# MgSnO3 (R-3) and thickness of a film with (0001) faces: a step-by-step search for a wanted mean nearest-neighbour distance

In this example we want to find the thickness of a film with (0001) faces at which the mean nearest-neighbour distance of MgSnO3 (R-3) comes to 1.9769 Å, within 0.0040 Å. We answer this with calculations using LDA in VASP. Only 4.6, 9.3, 13.9 and 18.6 Å are available as settings for the runs, and any answer must be chosen from among them.

At 4.6 Å, the starting point of the search, the result is 1.9215 Å.

Since the first run sat at the edge of the available settings and its value was too low, all remaining candidates lie on one side. Of these, 9.3 Å comes next, and it gives 1.9744 Å. The result lies within the tolerance, which means the search is finished. Reaching 1.9769 Å took two runs.